This section searches 8 selenium vacancies in crystals that contain selenium for one with a defect formation energy of 1.5 eV within 0.1 eV. Each candidate's defect formation energy is calculated in turn with rVV10, using the unnamed code.

The candidates and their maximum shift of a host atom, as obtained in earlier calculations, are tabulated below.

| candidate | crystal structure | defect | max. shift of a host atom (Å) |
|---|---|---|---|
| GeBiSb3Se7 | P3m1 | Se vacancy (site 5 of 7), cell of 35 atoms | 0.381 |
| Hf5Te3Se7 | P3m1 | Se vacancy (site 7 of 7), cell of 59 atoms | 0.053 |
| Zr3Te2Se4 | P3m1 | Se vacancy (site 3 of 4), cell of 35 atoms | 0.071 |
| NbWTeSe3 | P3m1 | Se vacancy (site 2 of 3), cell of 23 atoms | 0.327 |
| Ge8Te3Se3S2 | Pm | Se vacancy (site 2 of 3), cell of 31 atoms | 0.491 |
| W3MoTeSe7 | Cm | Se vacancy (site 5 of 7), cell of 23 atoms | 0.128 |
| AuSe | C2/m | Se vacancy (site 1 of 2), cell of 23 atoms | 0.851 |
| TaW3Te4Se4 | P3m1 | Se vacancy (site 3 of 4), cell of 35 atoms | 1.798 |

For selenium vacancies in crystals that contain selenium, previous results indicate that the defect formation energy is mostly lower where the maximum shift of a host atom is larger, and the search makes use of this. A first calculation, for the Se vacancy in NbWTeSe3, returns 2.4 eV. With the value above the target, a candidate with a larger maximum shift of a host atom is needed, and the Se vacancy in AuSe (0.851 Å) gives 1.4 eV. With this the search is complete after two runs: this is the crystal required.